**Pressure needed for FePt (P4/mmm) to reach a target mean nearest-neighbour distance**

The objective was a mean nearest-neighbour distance of 2.576 Å (tolerance 0.004 Å) for FePt (P4/mmm), adjusted through the pressure. Runs were done in UPET with PET-OMat-S. The available runs covered 0, 1.5, 3 and 6 GPa, and nothing in between or beyond.

A first calculation at 3 GPa returned 2.649 Å. The last result was too high. The next setting, 6 GPa, was chosen on the side indicated by the fact that pressure usually brings the atoms closer together. It gave 2.578 Å. The tolerance was met, and the search ended here.